Target: maximum zone-centre phonon frequency without LO shift of 419 cm⁻¹, tolerance 10 cm⁻¹. Candidates: 10 crystals that contain tantalum. Method: PET-OMAD-S. Program: UPET 0.3.1. Calculations are made one candidate at a time. Table: volume per atom of each candidate, taken from earlier calculations.

```
candidate         volume per atom (Å³)
HfTa2NbC4 (P2/m)                11.236
Hf5TaCN5 (P3m1)                 11.357
HfTaNbC3 (Imm2)                 11.337
ZrTaWC3 (P3m1)                  11.187
TaVN2 (Pmm2)                     9.579
TaV3C4 (Pm-3m)                   9.412
TaW6 (Fmmm)                     15.940
TaVC2 (P-6m2)                    9.811
TiTa2MoC2 (P3m1)                12.997
TiTaSi (P4/nmm)                 16.265
```

Earlier results for crystals that contain tantalum show that those with a larger volume per atom mostly have a lower maximum zone-centre phonon frequency without LO shift. This guides the choice of candidates.

Run 1, HfTa2NbC4: 711 cm⁻¹.

Since the value exceeds the target, the search moves to a larger volume per atom. TaW6, at 15.940 Å³, gives 203 cm⁻¹.

The two most recent results, on a straight line, reach the target at a volume per atom of approximately 13.940 Å³. Calculated next: TiTa2MoC2 (12.997 Å³), with 677 cm⁻¹.

Outcome: no match. Expected range of volume per atom, derived from the results so far and the search rule: 12.997 Å³ to 15.940 Å³. Untried candidates within this range: none. Closest computed value: 203 cm⁻¹, for TaW6. Runs performed: three runs.